Which of 9 point defects in crystals that contain silicon has a change in volume per atom of 0.313 %, to within 0.050 %, is determined by calculating one candidate after another with PBE in CP2K. Earlier calculations provide the distance to the site's neighbours of every candidate, as summarised in the table below.

```
candidate,crystal structure,defect,mean distance to neighbours (Å)
TaSiC2,P3m1,"5.56% N, +4.5% biaxial strain in the (0001) plane",2.08
Si3Sn5,P-43m,"Al-doped, cell of 32 atoms",2.70
SiGe,P-3m1,"As-doped, cell of 32 atoms",2.47
CoPtSi2,Pmc2_1,25% In,2.69
Si8GeC7,Pm,12.5% P,1.89
TiSiN2O,Cm,25% F,1.95
Si3GeO8,P2/m,"B-doped, cell of 48 atoms",1.95
Si2Ge5Sn,P3m1,"Bi-doped, cell of 32 atoms",2.72
SiGe3,P-4m2,"Ga-doped, cell of 32 atoms",2.47
```

Candidates were chosen with reference to earlier results for point defects in crystals that contain silicon, which show that a larger distance to the site's neighbours mostly goes with a larger change in volume per atom.

1. The search is started with Ga-doped SiGe3, which gives 0.567 %.
2. A crystal with a smaller distance to the site's neighbours is required because the result lies above the target. TaSiC2 with 5.56% N, with a distance to the site's neighbours of 2.08 Å, is calculated next and gives 0.292 %.

This crystal is thus the one sought, and no further candidates were calculated. In total, two runs were made.